The aim is to find, among 12 crystals of three elements, a crystal whose minimum direct gap is 1.34 eV to within 0.10 eV. Each candidate is calculated in turn with LDA using VASP 6.6.1. The crystal structures were relaxed beforehand with PBEsol.

Below are the candidates together with their mean atomic mass, which is known already.

```
candidate  structure  mean atomic mass (u)
ZrSeO          P2_13                    62
MgSnO3           R32                    38
Al4GaAs5        Imm2                    55
GeSnO4        I4_1md                    43
AlInO3           R3c                    38
Al2Ga3As5        R3m                    64
Li3ICl2       I4/mmm                    36
MgGeO3          Pnma                    29
ScAlN2          R-3m                    25
ZrGeO4          C2/m                    38
Ba3Pb2O7      I4/mmm                    78
Ta2Zn2O7       Fd-3m                    55
```

Since earlier results for crystals of three elements show that a higher mean atomic mass mostly comes with a smaller minimum direct gap, that relation is used to decide which candidate to try.

The first candidate is Al2Ga3As5, and its minimum direct gap comes out at 0.72 eV.

As the result lies below the target, the search continues with Al4GaAs5, where the mean atomic mass is lower at 55 u, and obtains 1.39 eV.

That matches the target of 1.34 eV, and the search ends after two runs.